Among 9 films that contain sulfur, we want one whose electron affinity is 4.521 eV, within 0.070 eV. The electron affinity comes from PBEsol calculations in GPAW with local orbitals, one crystal at a time. Before these calculations, the structures were relaxed with a different method, r2SCAN. Here is the band gap for each candidate, taken from earlier calculations.

| candidate | crystal structure | film | band gap (eV) |
|---|---|---|---|
| CdS(11-20) | wurtzite | 10.3 Å | 1.701 |
| Zn2BeS3(11-20) | P3m1 | 5.5 Å | 2.613 |
| Pb3Se2S(11-20) | P-3m1 | 8.5 Å | 1.114 |
| ZnGa2S4(101) | I-42m | 9.3 Å | 2.037 |
| Cd3SeS2(100) | Imm2 | 8.4 Å | 1.568 |
| BaMoS4(001) | I4_1/a | 8.1 Å | 1.259 |
| Cd2SeS(100) | Pmn2_1 | 4.2 Å | 2.185 |
| ZrHfS4(100) | I-4m2 | 10.1 Å | 0.801 |
| HfTiS4(010) | Cmmm | 8.4 Å | 0.270 |

Which candidate comes next? For films that contain sulfur, earlier results help. A larger band gap there mostly means a smaller electron affinity. The first candidate is Cd2SeS(100). The calculation gives 3.718 eV. The result is too low. Next comes a crystal with a smaller band gap. We take Cd3SeS2(100) (1.568 eV) and get 4.401 eV. A straight line through the last two results reaches the target at a band gap of about 1.460 eV. The nearest remaining candidate is BaMoS4(001), with 1.259 eV. We get 4.521 eV. The search ends here, after three runs. This is the crystal we looked for.